I looked for the biaxial strain in the (001) plane at which the density of Mg5ZnO6 (Cmmm) reaches 4.14 g/cm³, within 0.01 g/cm³, by calculating it with PBEsol in VASP 6.6.1. Only -1, -0.5, 0, +0.5 and +1 % can be used as settings.

A first run at 0 % results in 4.16 g/cm³.
The value so far is too high. Since stretching a crystal usually lowers its density, I moved to +0.5 %, which gave 4.14 g/cm³.
That is close enough to the target of 4.14 g/cm³, and no further runs were needed.